At which biaxial strain in the (111) plane does the volume per atom of TaC (rock salt) reach 10.870 Å³, within 0.030 Å³? This is answered by calculations with r2SCAN in VASP. The setting can take only the values -3.6, -2.4, -1.2 and 0 %, and each run uses one of these.

We begin at -2.4 %, which yields 10.798 Å³. So far the value is too low. It is known that stretching a crystal usually gives it more volume. The search therefore moves to 0 %, with the result 11.146 Å³. Since the target falls between the values at -2.4 % and 0 %, the next run is at -1.2 %. It gives 10.970 Å³. Results for the neighbouring settings -2.4 % and -1.2 % enclose the target of 10.870 Å³, but no available setting lies within the tolerance. The best result is that of -2.4 %: 10.798 Å³. A linear estimate places the target at about -1.9 %.